## How to pick, from crystals that contain gold, a crystal with a chosen Young's modulus

Our question: among 11 crystals that contain gold, which one has a Young's modulus of 27 GPa, to within 2 GPa? Each candidate is calculated separately with MACE-MPA-0 in MACE.

Here is the volume per atom for each candidate, as found in earlier calculations.

| candidate | structure | volume per atom (Å³) |
|---|---|---|
| AgAuPb4 | I422 | 26.88 |
| Mg2ZnCdAgAu | P3m1 | 18.82 |
| Mg2AgAu | P4/mmm | 18.17 |
| MgZnNiAu | P4/mmm | 15.25 |
| AuS | rock salt | 18.31 |
| Ag2AuSn | P-6m2 | 20.23 |
| La2AgAu4Pb | R-3m | 24.12 |
| Ca2AlAuO4 | P4/mmm | 13.04 |
| Cu3AgAu2Sn2 | Amm2 | 17.34 |
| Ag2AuSn | Pm | 19.53 |
| MgAu2 | I4/mmm | 18.25 |

For crystals that contain gold, earlier results suggest that a larger volume per atom usually goes with a lower Young's modulus. This helps us decide which candidate to try.

Our first calculation is for Mg2AgAu, with a result of 68 GPa. We are above the target, so we go to La2AgAu4Pb, whose volume per atom of 24.12 Å³ is larger. This gives 33 GPa. The result is above the target. Following the rule of thumb, we move to a larger volume per atom and choose AgAuPb4 (26.88 Å³), which gives 28 GPa. This crystal matches the target closely enough, and the search is complete.